At which biaxial strain in the (001) plane does the band gap of SrSnO3 (Imma) come to 3.27 eV, within 0.02 eV? I answered this with calculations using LAK in VASP. The structures used here are those obtained from an earlier relaxation with PBEsol. Only -4.5, -3, -1.5 and 0 % can be used as settings.

At 0 %, the first calculation yields 2.97 eV. The value from the first run, taken at an end of the range, was too low. The settings left to try all lie on the same side of it. Of these, −3 % is next, with a result of 3.28 eV. This is within the tolerance of the target, so I stopped the search here. An interpolation between the runs places exactly 3.27 eV at about −2.90 %.